Density of Ti2Ta3V2C7 (R-3m) as a function of biaxial strain in the (11-20) plane

Problem: at which biaxial strain in the (11-20) plane does the density of Ti2Ta3V2C7 (R-3m) reach 9.445 g/cm³, within 0.020 g/cm³? Calculations with PET-MAD-S 1.6 in UPET 0.3.1 answer this. The calculations are restricted to the settings -1.5, -0.75, 0, +0.75 and +1.5 %.

First run: 0 %, result 9.557 g/cm³. With the value too high, the next setting is chosen on the side indicated by physics: stretching a crystal usually lowers its density. This gives +1.5 %, with the result 9.359 g/cm³. A line through the last two points meets the target at about +0.85 %. The run at +0.75 %, the nearest setting, yields 9.458 g/cm³. The deviation from the target 9.445 g/cm³ is within the tolerance. The search ends here.